Search over isotropic strain for the pressure of CaO (rock salt)

CaO (rock salt), pressure. Want 5.32 GPa, within 0.80 GPa. Will scan isotropic strain. PBE calculations in the unnamed plane-wave code. The available settings are -3, -2.5, -2, -1.5, -1, -0.5, +0.5, +1.5, +2, +2.5 and +3 %. Nothing in between can be run.

First run at -1 %: 3.40 GPa. So far the value is too low. We know that compressing the lattice raises the pressure. That points to -1.5 %, which gives 5.28 GPa. Close enough to 5.32 GPa. Search done after two runs.